Finding the share of Al replaced by In that gives GaAlN2 (P3m1) a chosen band gap

This section follows a search for the share of Al replaced by In at which the band gap of GaAlN2 (P3m1) equals 2.4 eV within 0.1 eV, using PBE+D3(BJ) in VASP 6.6.1. Runs exist for 0, 33.3, 66.7 and 100 % and for no other settings, so the question has to be answered on this grid.

The search begins at 100 %, where the value is 0.3 eV.

Since the first run, made at the end of the range, gave a value that was too low, every setting that could raise it lies on the same side. We take 33.3 % next and find 2.1 eV.

The change was in the right direction, yet too small. Going further, to 0 %, gives 2.8 eV.

No setting meets the tolerance. The target of 2.4 eV falls between the results for the neighbouring settings 0 % and 33.3 %, and there is no setting between these two to try. Of the two, 33.3 % comes closer, giving 2.1 eV. Interpolating linearly, we would expect the target near 19 %.

The table below lists every run described above, in the order in which it was made.

| share replaced (%) | band gap (eV) |
|---|---|
| 100 | 0.3 |
| 33.3 | 2.1 |
| 0 | 2.8 |